Using PBEsol in VASP, the biaxial strain in the (001) plane was adjusted from run to run to bring the density of MnNi6Pt5 (P4/mmm) to 15.347 g/cm³, within 0.020 g/cm³. The available settings are limited to -2, -1, 0, +1 and +2 %.

Starting at +2 %, the value obtained is 15.029 g/cm³.
It is known that stretching a crystal usually lowers its density. As the value at this point was too low, 0 % was chosen next and returned 15.142 g/cm³.
That moved towards the target without reaching it. Going further, to -1 %, yields 15.229 g/cm³.
Drawing a straight line through the last two results puts the target near -2.4 %. At -2 %, the nearest setting available, the value is 15.338 g/cm³.
As this is close enough to the target of 15.347 g/cm³, no further runs were needed.